Tuning the minimum direct gap of ZrO2 (P4_2/nmc) through the biaxial strain in the (110) plane

The aim of this part is to find the biaxial strain in the (110) plane at which the minimum direct gap of ZrO2 (P4_2/nmc) reaches 4.999 eV, to within 0.010 eV, using mBJ calculations in VASP. All calculations were done on structures that had previously been relaxed with PBE. Only the settings -3.6, -2.4, -1.2 and 0 % were available for the runs.

A first run was made at 0 % and gave 5.020 eV.

Run one used an end setting and came out too high. That leaves settings on one side only. Next is -2.4 %, which gives 4.932 eV.

Since the results at -2.4 % and 0 % lie on either side of the target, the next step is -1.2 %, which lies between them and gives 4.993 eV.

This is close enough to the target of 4.999 eV, so the search ended after three runs.

From interpolation between the runs, the setting that gives exactly 4.999 eV is about -0.93 %.